Strain along [100] under uniaxial stress as a means of setting the band gap of Zn3HgSe2S2 (Cm)

We seek the strain along [100] under uniaxial stress at which the band gap of Zn3HgSe2S2 (Cm) equals 0.365 eV to within 0.006 eV. The calculations use PBEsol as implemented in Quantum ESPRESSO 7.5. Runs are limited to -1.5, -0.75, 0, +0.75 and +1.5 %, and no intermediate settings are available.

We begin at 0 %, which gives 0.424 eV. This is too high, and a single run does not show which way to go, so a second run is made at -0.75 %. It gives 0.451 eV. A straight line through the last two runs reaches the target at about +1.64 %. The nearest available setting is +1.5 %, which gives 0.364 eV. The result is within the tolerance of the target value, so no further runs are needed.